MnFeNi9Pt (Amm2): setting the mean nearest-neighbour distance by strain along [100] under uniaxial stress

For MnFeNi9Pt (Amm2), runs with PBEsol in Quantum ESPRESSO search for the strain along [100] under uniaxial stress that brings the mean nearest-neighbour distance to 2.425 Å, within 0.002 Å. Runs are possible only at 0, +1.5, +3 and +4.5 %.

With 0 % as the starting point, the value is 2.457 Å. With the first run at a limit of the range and its value too high, the remaining choices all lie on one side. The run at +1.5 % yields 2.445 Å. Following a straight line through the last two runs leads to about +4.0 %. At +4.5 %, nearest to that, the result is 2.425 Å. The target of 2.425 Å is met within the tolerance, and the search is complete after three runs.